**Tuning the volume per atom of GaIn3AsP3 (Pmm2) by biaxial strain in the (001) plane**

I want to know at what biaxial strain in the (001) plane the volume per atom of GaIn3AsP3 (Pmm2) comes to 24.092 Å³, within 0.060 Å³, and I determine this from PBEsol calculations run in Quantum ESPRESSO. I can run the calculation at -2.4, -1.2, 0, +1.2 and +2.4 % and at no other setting.

My first setting was -2.4 %, which gives 23.984 Å³. The value so far is too low. Since stretching a crystal usually gives it more volume, I moved to 0 %, which gave 24.563 Å³. Somewhere between -2.4 % and 0 % the result should pass the target. At -1.2 %, inside that range, I get 24.280 Å³. I have to report that none of the settings fits. -2.4 % and -1.2 % are neighbours and bracket 24.092 Å³, but both are outside tolerance. Of the two, -2.4 % is closer at 23.984 Å³. A linear estimate between them gives about -2.0 %.